The question: at which biaxial strain in the (0001) plane does the volume per atom of Cr2PtTe4Se2 (P3m1) reach 24.1 Å³, within 0.1 Å³? We answer it with rev-vdW-DF2 calculations in VASP. The setting is limited to a fixed set. It can take -1.5, 0, +1.5 and +3 %, and nothing in between.

At -1.5 %, the first run gives 23.5 Å³. So far the value is too low. Physics helps here: stretching a crystal usually gives it more volume. The next run therefore uses 0 % and gives 23.8 Å³. The linear estimate from the last two runs is about +1.5 %. We take +1.5 %, the closest available setting. The result is 24.1 Å³. That is close enough to 24.1 Å³. We stop here.

The table lists all runs described above, in the order they were made.

| strain (%) | volume per atom (Å³) |
|---|---|
| -1.5 | 23.5 |
| 0 | 23.8 |
| 1.5 | 24.1 |